## Search among tantalum-doped crystals that contain silicon for a given change in volume per atom

Which of 13 tantalum-doped crystals that contain silicon has a change in volume per atom of 0.39 %, within 0.08 %? Candidates are calculated one after another with SevenNet-l3i5, run in SevenNet.

Known distance to the site's neighbours of the candidates, from previous calculations:

\begin{tabular}{lrrr}
\hline
candidate & crystal structure & defect & mean distance to neighbours (Å) \\
\hline
W3MoSi8 & P2/m & Ta-doped, cell of 24 atoms & 2.658 \\
Ti3PtSi4 & Pm & Ta-doped, cell of 32 atoms & 2.695 \\
TiSi2O6 & C222 & Ta-doped, cell of 36 atoms & 1.865 \\
TiSiC2 & P3m1 & Ta-doped, cell of 48 atoms & 2.041 \\
HfSi2 & Fddd & Ta-doped, cell of 36 atoms & 2.920 \\
WSiC2 & P3m1 & Ta-doped, cell of 32 atoms & 2.100 \\
TiSi2 & Fddd & Ta-doped, cell of 36 atoms & 2.700 \\
NbPt2Si3 & Pmc2\_1 & Ta-doped, cell of 24 atoms & 2.757 \\
NbSiC2 & P3m1 & Ta-doped, cell of 36 atoms & 2.088 \\
CrSi2 & I4/mmm & Ta-doped, cell of 27 atoms & 2.582 \\
ScCuSi & P-62m & Ta-doped, cell of 27 atoms & 2.963 \\
MoSi2 & I4/mmm & Ta-doped, cell of 27 atoms & 2.655 \\
ZrHfTi2Si8 & Pm & Ta-doped, cell of 24 atoms & 2.747 \\
\hline
\end{tabular}

Previous results for tantalum-doped crystals that contain silicon indicate that a larger distance to the site's neighbours mostly comes with a smaller change in volume per atom. Candidates were chosen with this in mind.

A first calculation, for Ta-doped MoSi2, gives 1.17 %.

The result is too high, so a crystal with a larger distance to the site's neighbours is taken next: Ta-doped HfSi2, with 2.920 Å. It gives -0.92 %.

From a straight line through the two latest results, a distance to the site's neighbours of about 2.754 Å is expected to meet the target. Ta-doped NbPt2Si3, with 2.757 Å, is nearest among the remaining ones. Result: -0.10 %.

A linear estimate from the last two results places the target near a distance to the site's neighbours of 2.660 Å. The closest remaining candidate, Ta-doped W3MoSi8 at 2.658 Å, gives 0.83 %.

A straight line through the last two results puts the target at a distance to the site's neighbours of about 2.705 Å. Of those left, Ta-doped TiSi2 comes nearest (2.700 Å) and gives 0.42 %.

The target of 0.39 % is met by this crystal. The search is complete after five runs.